The goal is the share of Se replaced by Te that brings the lattice parameter a of GaAuGeSe4 (I-4) to 5.88 Å, within 0.02 Å. We calculate with PBE in the unnamed plane-wave code. For this question, the data set offers runs at 0, 25, 75 and 100 % and nowhere else.

The search begins at 100 %, which gives 6.12 Å. A value that is too high at the outermost setting leaves only one direction open. The search therefore tries 25 % next and obtains 5.88 Å. With this result inside the tolerance, the search is complete.